Finding the thickness of a film with (11-20) faces that gives MoN (WC type) a chosen mean nearest-neighbour distance

This section determines the thickness of a film with (11-20) faces that brings the mean nearest-neighbour distance of MoN (WC type) to 2.097 Å within 0.003 Å. The calculations use MACE-MPA-0 in MACE 0.3.16. The setting must come from the list 4.3, 5.7, 7.1 and 8.5 Å, as these are the only values at which a run is possible.

At 4.3 Å, the starting point, the calculation yields 2.028 Å.

An extreme setting starts the search, and its result falls short of the target. This leaves candidates on one side only. Among them, 5.7 Å comes next and gives 2.060 Å.

The direction is correct, yet the step falls short. The next run, at 8.5 Å, lies further on and yields 2.095 Å.

Here the result reaches the target of 2.097 Å within the tolerance, and the search ends.